The target for ZrHf4N5 (Immm) is a density of 11.536 g/cm³, within 0.040 g/cm³. The setting to find is the share of N replaced by C, and rev-vdW-DF2 calculations in CP2K 2026.2 are used for it. Calculations can be done at 0, 20, 80 and 100 % and at no other setting.

The first run, at 100 %, gives 11.461 g/cm³. We started at the end of the range, and the result came out too low. That leaves settings on one side only. Next is 20 %, which gives 12.270 g/cm³. Since the target falls between 20 % and 100 %, we try 80 %, in between, and get 11.642 g/cm³. No available setting hits 11.536 g/cm³. It lies between the results of the neighbouring settings 80 % and 100 %, and both miss the tolerance. Closest is 100 % at 11.461 g/cm³. By linear interpolation, the target would be reached at about 92 %.